Finding the biaxial strain in the (010) plane at which ZrTi3O8 (C222) reaches the wanted minimum direct gap

At what biaxial strain in the (010) plane does ZrTi3O8 (C222) reach a minimum direct gap of 2.436 eV, to within 0.020 eV? I run LDA+U calculations in SIESTA to answer that. Keep in mind that the setup allows -1.5, 0, +1.5 and +3 % and nothing else.

My first run is at 0 %. It gives 2.573 eV. That is too high, and one run does not tell me which way to go, so I make a second run at −1.5 %. It gives 2.735 eV. From the last two runs, a linear estimate gives about +1.3 %. The nearest available setting is +1.5 %, and there I get 2.438 eV. That is within the tolerance, and the search stops here.

I put all the runs described so far into the following table, in the order I made them.

```
strain (%)  minimum direct gap (eV)
0                             2.573
−1.5                          2.735
1.5                           2.438
```